# Adjusting the lattice parameter a of KNO3 (R3m) by varying the pressure

For KNO3 (R3m), the pressure is to be found at which the lattice parameter a comes to 5.2537 Å ± 0.0100 Å. Each setting is calculated with PBEsol in Quantum ESPRESSO. Within this protocol, a run can be made at each of 0, 4, 8 and 16 GPa, and at no setting outside this list.

Starting at 0 GPa, the result is 5.4095 Å. Because pressure usually shortens the lattice parameters, a result that is too high tells us which side to search next. The protocol takes 4 GPa and obtains 5.3346 Å. From the last two results a linear estimate of 8.3 GPa follows. The nearest available setting to this is 8 GPa, which gives 5.2508 Å. That is within the tolerance, and no further run is needed.